## Finding the strain along [11-20] under uniaxial stress that gives Ta3Nb2C5 (R-3m) a chosen volume per atom

The question now is at which strain along [11-20] under uniaxial stress the volume per atom of Ta3Nb2C5 (R-3m) reaches 11.09 Å³, to within 0.01 Å³. I answer it with PBEsol calculations in VASP 6.6.1. My calculations are limited to the following settings: -1, 0, +1 and +2 %.

I begin at -1 %, which gives 10.92 Å³. The current result is too low. I use the fact that stretching a crystal usually gives it more volume, so +1 % is the natural next step. It gives 11.04 Å³. Drawing a straight line through the last two results, I expect the target near +1.8 %. I take the closest available setting, +2 %, and get 11.09 Å³. That is within the tolerance, so I stop here.